**Which of the crystals of space group P4/nmm meets a target Debye temperature**

Among 10 crystals of space group P4/nmm, which one reaches a Debye temperature of 243.12 K, within 8.00 K? Calculations with r2SCAN in the unnamed plane-wave code go through them one at a time. The table below shows each candidate's volume per atom, as found in earlier calculations.

| candidate | volume per atom (Å³) |
|---|---|
| TiRuGe | 16.1 |
| ThBiTe | 31.5 |
| ThAsTe | 27.7 |
| WSiAs | 15.4 |
| NaLiTe | 25.0 |
| LaAuSb2 | 26.5 |
| ThSbTe | 30.3 |
| KMgBi | 33.7 |
| RbMgBi | 36.0 |
| ZrNiP2 | 14.5 |

In earlier results for crystals of space group P4/nmm, a lower Debye temperature mostly came with a larger volume per atom, so the volume per atom serves as a guide. For the first candidate, LaAuSb2, the calculated Debye temperature is 189.70 K. Too low, so the next pick has a smaller volume per atom. That is NaLiTe, at 25.0 Å³, and it comes out at 240.79 K. This crystal fits the target, and the search ends here.